The aim of this search is to identify, among 10 crystals that contain copper, one whose density equals 5.394 g/cm³ to within 0.200 g/cm³. Each candidate was calculated individually with the unnamed code at the PBE level. The following table gives the known mean atomic mass for every candidate.

| candidate | mean atomic mass (u) |
|---|---|
| BaCu2As2 (I4/mmm) | 82.9 |
| YSc3Cu4 (Im-3m) | 59.7 |
| RbKCu2O3 (R-3m) | 42.8 |
| Cr4AlCuS8 (F-43m) | 39.6 |
| InCuO2 (R-3m) | 52.6 |
| GaInCu2S4 (I-4) | 55.0 |
| Ni5CuSn6 (P-3m1) | 89.1 |
| Ti3Ta3Cu2Ru4 (P-3m1) | 101.5 |
| CuSnO2 (Imma) | 53.6 |
| AlGaCu2O4 (P-3m1) | 36.0 |

Earlier results for crystals that contain copper show that those with a higher mean atomic mass mostly have a higher density, and this trend was used to guide the choice of candidates. For RbKCu2O3, taken first, the result is 2.795 g/cm³. Since the result is too low, a candidate with a higher mean atomic mass was selected, namely YSc3Cu4 (59.7 u), which gives 5.432 g/cm³. The search thus ends with this crystal, whose value agrees with the target of 5.394 g/cm³ within the tolerance.